Tuning the volume per atom of Ba3SrSn4O12 (Pmm2) through the strain along [100] under uniaxial stress

Which strain along [100] under uniaxial stress brings the volume per atom of Ba3SrSn4O12 (Pmm2) to 14.04 Å³, give or take 0.02 Å³? Runs with PBEsol in VASP 6.6.1 settle it. The available runs cover -2.4, -1.2, 0, +1.2 and +2.4 % and nothing in between.

Starting from 0 %, the calculation gives 13.96 Å³. It is known that stretching a crystal usually gives it more volume. With the current value too low, the search moves to +2.4 % and obtains 14.14 Å³. The last two results, joined by a straight line, suggest about +1.1 %. At +1.2 %, the nearest setting on offer, the value is 14.05 Å³. With the target reached within the tolerance, no further runs are needed. In total the search took three runs.